Question: which of 11 crystals of four elements has a minimum direct gap of 4.111 eV, within 0.100 eV? We calculate the minimum direct gap with MS2 in VASP, one candidate at a time. Structure relaxation was done separately, with PBE+D3(BJ).

Known beforehand, the mean atomic mass of the candidates:

\begin{tabular}{lrr}
\hline
candidate & structure & mean atomic mass (u) \\
\hline
K2CaH2Cl2 & P4/mmm & 27.3 \\
HfSnSeS3 & P3m1 & 78.7 \\
WMoSeS3 & P3m1 & 75.8 \\
WMoSe2S2 & Cm & 83.6 \\
BiSbTeSe2 & R3m & 123.3 \\
ZrSb2H2O6 & P-3m1 & 39.3 \\
K2CaH2Br2 & P4/mmm & 40.0 \\
Ti2BrN2Cl & Pmm2 & 39.9 \\
LuAgPF & R3m & 83.2 \\
W3MoSe2S6 & Imm2 & 83.1 \\
K2CaH2I2 & P4/mmm & 53.4 \\
\hline
\end{tabular}

In earlier results for crystals of four elements, mean atomic mass and minimum direct gap mostly move in opposite directions: a higher mean atomic mass, a smaller minimum direct gap. That tells us where to look.

Starting with LuAgPF, we get a minimum direct gap of 0.775 eV.

Too low, so we go to a lower mean atomic mass: K2CaH2Cl2 (27.3 u), which gives 4.067 eV.

This is the crystal that was sought, with a value matching 4.111 eV.